Using Quantum ESPRESSO at the PBE level, we search for the strain along [100] under uniaxial stress at which HfMoO5 (Pm) attains a minimum direct gap of 0.56 eV, to within 0.04 eV. The search is restricted to the discrete settings -3, -1.5, 0, +1.5 and +3 %.

An initial run at +3 % yields 1.40 eV. The starting setting lay at the end of the available range and produced a value that was too high. Only settings on one side are thus admissible, and 0 %, tested next, gives 0.97 eV. The last two runs, joined by a straight line, indicate a setting of about -2.9 %. The nearest available choice is -3 %, returning 0.56 eV. The result agrees with 0.56 eV to within the tolerance, so the search ends here, after three runs in total.

All calculations are summarised in the following table, in chronological order.

| strain (%) | minimum direct gap (eV) |
|---|---|
| 3 | 1.40 |
| 0 | 0.97 |
| -3 | 0.56 |